Among 12 crystals that contain oxygen, a crystal with a volume per atom of 11.728 Å³ is sought, within a tolerance of 0.100 Å³. Each candidate is calculated in turn, with LDA in CP2K 2026.2.

As a guide, the mean atomic mass of each candidate is tabulated below.

```json
[
  {"candidate": "Sc2O3", "structure": "C2/m", "mean atomic mass (u)": 27.6},
  {"candidate": "Ge3Sb2O9", "structure": "P6_3/m", "mean atomic mass (u)": 43.2},
  {"candidate": "In4GeO8", "structure": "C2/m", "mean atomic mass (u)": 50.8},
  {"candidate": "YAsO4", "structure": "I4_1/amd", "mean atomic mass (u)": 38.0},
  {"candidate": "Ga2SnO4", "structure": "Ama2", "mean atomic mass (u)": 46.0},
  {"candidate": "Ga4GeO8", "structure": "C2/m", "mean atomic mass (u)": 36.9},
  {"candidate": "TiZnCdSnO6", "structure": "R3", "mean atomic mass (u)": 44.0},
  {"candidate": "KScTi2O6", "structure": "Amm2", "mean atomic mass (u)": 27.6},
  {"candidate": "Al2O3", "structure": "Cmcm", "mean atomic mass (u)": 20.4},
  {"candidate": "Na2ZnSnO4", "structure": "C2/m", "mean atomic mass (u)": 36.8},
  {"candidate": "GaIn3O6", "structure": "R3", "mean atomic mass (u)": 51.0},
  {"candidate": "GeSnO4", "structure": "P2_1/m", "mean atomic mass (u)": 42.6}
]
```

In earlier work on crystals that contain oxygen, crystals with a higher mean atomic mass have mostly shown a larger volume per atom. The next candidate is chosen with this in mind.

The first calculation, for KScTi2O6, yielded 11.281 Å³.

As the value is too low, the search moved to a higher mean atomic mass, choosing Na2ZnSnO4 (36.8 u). The calculation gave 10.924 Å³.

For Na2ZnSnO4, the result moved in the wrong direction. This shows that the mean atomic mass is not all that matters. The search continues with the remaining candidates. As the value is too low, the search moved to a higher mean atomic mass, choosing GeSnO4 (42.6 u). The calculation gave 11.707 Å³.

This identifies the crystal in question, and no further candidates were examined.